This search looks for the biaxial strain in the (010) plane that brings the density of Mn2TeSe (Cm) to 5.28 g/cm³. A deviation of up to 0.01 g/cm³ is accepted. All runs use PBEsol in VASP. Runs were possible only at the settings -2, -1, 0, +1 and +2 %.

Run one is at 0 %, with a result of 5.16 g/cm³.

The result so far is too low. It is known that stretching a crystal usually lowers its density. The next run therefore uses -1 %. It gives 5.22 g/cm³.

Fitting a straight line to the last two runs points to about -2.0 %. We take -2 % as the nearest option. The result is 5.28 g/cm³.

The result falls within the tolerance. In total, the search took three runs.